To find where the density of AlGa3As2P2 (Amm2) equals 4.120 g/cm³ within 0.005 g/cm³, we vary the strain along [010] under uniaxial stress and calculate each setting with GFN1-xTB in tblite. We compute this quantity only at -2.4, -1.2, 0, +1.2 and +2.4 %.

Starting at 0 %, we obtain a value of 4.096 g/cm³. With the current value too low, we turn to -1.2 %, because stretching a crystal usually lowers its density. This run yields 4.122 g/cm³. With this value inside the tolerance around the target of 4.120 g/cm³, the search concludes.